Consider SnPbCl4 (R-3m). Calculations with PBE in Quantum ESPRESSO 7.5 are used to find the biaxial strain in the (11-20) plane at which its density equals 4.639 g/cm³, to within 0.007 g/cm³. The setting cannot be varied freely here, because results can be obtained at -3.6, -2.4, -1.2 and 0 % and at no other values.

The first run, at -2.4 %, gives 4.590 g/cm³. At this stage the value is too low. It is known that stretching a crystal usually lowers its density, and so the setting -3.6 % should bring the value closer to the target. The run gives 4.640 g/cm³.

The result is within the tolerance of the target, so we stop here, having made two runs. By interpolation between the runs, the exact target of 4.639 g/cm³ corresponds to about -3.58 %.